## Effect of biaxial strain in the (001) plane on the density of AlInAsN (Pmm2)

At which biaxial strain in the (001) plane does the density of AlInAsN (Pmm2) equal 5.097 g/cm³, within 0.007 g/cm³? The question is answered by PBE calculations in VASP 6.6.1. Results may be obtained at -1.5, -0.75, 0, +0.75 and +1.5 %, but not at intermediate or other settings.

A first calculation at −0.75 % gives a value of 5.132 g/cm³. At this stage the result was too high. It is known that stretching a crystal usually lowers its density. Accordingly, the search moved to 0 %, where the calculated value was 5.094 g/cm³. This result lies within the tolerance, and the search ended. By interpolation between the calculated points, the setting for exactly 5.097 g/cm³ is about −0.059 %.